At which strain along [110] under uniaxial stress the mean nearest-neighbour distance of Ca2Au2Pb (P4/mbm) comes to 3.0255 Å, within 0.0009 Å, is settled here by calculations with MACE-MPA-0 in MACE. Within this work, runs are possible at -1, 0, +1 and +2 % and at no other settings.

First, 0 % is tried, giving 3.0165 Å. It is known that stretching a crystal usually moves its atoms apart. With the present value too low, the next run therefore uses +1 %, which yields 3.0210 Å.

Drawing a straight line through the last two results puts the target at about +2.0 %, so the next run is at +2 %, the nearest setting available. It gives 3.0258 Å. Since this result is close enough to the target of 3.0255 Å, the search ends.